## Finding the share of Ba replaced by Sr that gives BaZrO3 (cubic perovskite) a chosen density

Which share of Ba replaced by Sr yields a density of 5.5 g/cm³ (within 0.1 g/cm³) for BaZrO3 (cubic perovskite)? We answer with PBE calculations in VASP. Runs are possible at 0, 33.3, 66.7 and 100 %, and at no other setting.

We begin with 100 %. The result is 5.2 g/cm³. The run at the extreme setting returns a value below the target. This leaves settings on one side only, and the next candidate there is 33.3 %. It yields 5.8 g/cm³. Through the last two results, a straight line hits the target near 67 %. At 66.7 %, the nearest setting we can use, we get 5.5 g/cm³. We accept this result, since it falls within the tolerance around the target 5.5 g/cm³. The search ends after three runs.